Using HSE06 in the unnamed code, we calculate the change in volume per atom of 8 point defects in crystals that contain nitrogen one by one until a value of 1.070 %, within 0.060 %, turns up.

The table below lists the distance to the site's neighbours for each candidate, taken from earlier calculations.

```json
[
  {"candidate": "MoN", "crystal structure": "P6_3mc", "defect": "Fe-doped, cell of 32 atoms", "mean distance to neighbours (Å)": 2.162},
  {"candidate": "ZrHfN2", "crystal structure": "P-6m2", "defect": "W-doped, cell of 36 atoms", "mean distance to neighbours (Å)": 2.210},
  {"candidate": "TiN", "crystal structure": "rock salt", "defect": "Gd-doped, cell of 32 atoms", "mean distance to neighbours (Å)": 2.255},
  {"candidate": "ZrN", "crystal structure": "rock salt", "defect": "Y-doped, cell of 32 atoms", "mean distance to neighbours (Å)": 2.335},
  {"candidate": "Hf2TiN3", "crystal structure": "P2_1/m", "defect": "25% Zr", "mean distance to neighbours (Å)": 2.264},
  {"candidate": "NbN", "crystal structure": "WC type", "defect": "5.56% Mo", "mean distance to neighbours (Å)": 2.195},
  {"candidate": "Al3AsN2", "crystal structure": "I-4m2", "defect": "11.1% Se, −0.75% biaxial strain in the (001) plane", "mean distance to neighbours (Å)": 2.397},
  {"candidate": "Zr3SiGe2N8", "crystal structure": "Imm2", "defect": "In-doped, cell of 28 atoms", "mean distance to neighbours (Å)": 2.242}
]
```

For point defects in crystals that contain nitrogen, earlier results show that the change in volume per atom is mostly larger where the distance to the site's neighbours is larger. We let this guide the search.

First up is Fe-doped MoN, which gives -0.046 %. That's too low, so next is a crystal with a larger distance to the site's neighbours: NbN with 5.56% Mo, at 2.195 Å. It gives -0.516 %. The rule of thumb fails for NbN with 5.56% Mo, whose result moved away from the target. The distance to the site's neighbours alone does not settle it, so we keep going. Because the result is too low, Hf2TiN3 with 25% Zr is calculated next. Its distance to the site's neighbours of 2.264 Å is larger, and it yields 0.345 %. The linear estimate from the last two results points to a distance to the site's neighbours near 2.322 Å. The nearest remaining crystal is Y-doped ZrN (2.335 Å), which gives 1.087 %. This crystal meets the target, and the search ends after four runs.